Out of 10 crystals of space group R-3, the aim was to find one with a refractive index at 589 nm with excitons of 2.062, allowing 0.030. Candidates were calculated one after another with HSE06+BSE in VASP. The calculations started from structures that had been relaxed with r2SCAN. Before the search, we gathered the energy of the first bright exciton of each candidate from earlier calculations:

| candidate | first bright exciton (eV) |
|---|---|
| RbAlC2O6 | 5.9 |
| AgNbO3 | 3.3 |
| TiZnO3 | 4.4 |
| TiZnF6 | 4.7 |
| LiNbO3 | 4.5 |
| ZrZnF6 | 6.5 |
| KTaO3 | 4.7 |
| HfZnF6 | 7.3 |
| KNbO3 | 4.5 |
| KAlC2O6 | 6.0 |

The choice was guided by earlier results for crystals of space group R-3: among them, a higher energy of the first bright exciton mostly came with a lower refractive index at 589 nm with excitons.

The search started with AgNbO3. Its refractive index at 589 nm with excitons was 2.357. Since the last result was too high, a candidate with a higher energy of the first bright exciton was taken. For TiZnO3 (4.4 eV), 2.418 was obtained. The result for TiZnO3 moved away from the target, against the rule of thumb, so energy of the first bright exciton was not all that counted. The search went on. Being too high, the result led to the choice of KAlC2O6, a crystal with a higher energy of the first bright exciton of 6.0 eV, which yielded 1.672. Since the value was below the target, the search moved to a lower energy of the first bright exciton with KNbO3, at 4.5 eV, which gave 2.067. The result was within the tolerance of the target, which identified this crystal as the one sought.